Using PBEsol in GPAW, I searched for the biaxial strain in the (001) plane at which Cs2KInI6 (Fm-3m) has an in-plane stress of -0.4 GPa, with a tolerance of 0.1 GPa. In practice, runs were possible at the following settings and no others: -2.4, -1.2, +1.2 and +2.4 %.

A first run was made at +1.2 %, and the result is 0.3 GPa.

It is known that more stretching needs more tensile stress. As the result up to this point was too high, this pointed towards -1.2 %, which gave -0.4 GPa. The result is within the tolerance of the target, so the search finished after two runs.